To find a crystal among 11 crystals of space group Pm-3m with a transverse speed of sound of 1.9 km/s, within 0.2 km/s, the candidates were calculated one by one with PBEsol, using VASP.

The mean nearest-neighbour distance of each candidate was already known from earlier calculations and is listed below.

| candidate | mean nearest-neighbour distance (Å) |
|---|---|
| Ta3WC4 | 2.210 |
| GaW3C | 2.230 |
| Ti4BN3 | 2.130 |
| Sr3PN | 2.715 |
| K4Br3Cl | 3.244 |
| Ge4Te3Se | 2.914 |
| BaPb3F8 | 2.567 |
| Ti4C3N | 2.135 |
| La4PSe3 | 3.002 |
| Zr4P3N | 2.548 |
| Y3ScP4 | 2.763 |

In selecting candidates, I relied on the trend found earlier for crystals of space group Pm-3m: those with a larger mean nearest-neighbour distance mostly showed a lower transverse speed of sound.

The calculation for Y3ScP4, the first candidate, gave 3.8 km/s. This was too high, so a crystal with a larger mean nearest-neighbour distance was tried next: K4Br3Cl, with a mean nearest-neighbour distance of 3.244 Å. It gave 1.8 km/s. The search therefore ended with this crystal, which came within the tolerance of the target.